## Which of the films that contain palladium has the wanted net spin moment per atom

The question is which of these 8 films that contain palladium has a net spin moment per atom of 0.5 μB, within 0.1 μB. The net spin moment per atom is calculated with LDA in SIESTA 5.4.2, one candidate at a time. For each candidate, the density of states near the Fermi level from earlier calculations is as follows.

```
candidate	crystal structure	film	DOS within 0.2 eV of the Fermi level (states/eV per atom)
CoNiPd2(110)	Pmmm	4.3 Å	1.455
MnPdGe(10-10)	P-62m	16.0 Å	0.426
FeNiPd(010)	Imm2	8.8 Å	1.057
CoNi2Pd3(100)	C2/m	6.4 Å	1.389
Fe2PdPt(110)	Pmmm	8.7 Å	0.949
Co3Pd2(0001)	–	10 Å, Pd at the surface	1.099
NiPd(11-20)	R-3m	6.6 Å	1.609
Ni3PdPt(100)	–	8 Å, Pd at the surface	1.569
```

Among films that contain palladium, a higher density of states near the Fermi level has mostly gone with a smaller net spin moment per atom in earlier results, so the next candidate is chosen accordingly. The search begins with Co3Pd2(0001), which gives 1.1 μB. To bring the value down, the next candidate has a higher density of states near the Fermi level: NiPd(11-20) (1.609 states/eV per atom). The result is 0.5 μB. With this result inside the tolerance, the search is complete after two runs.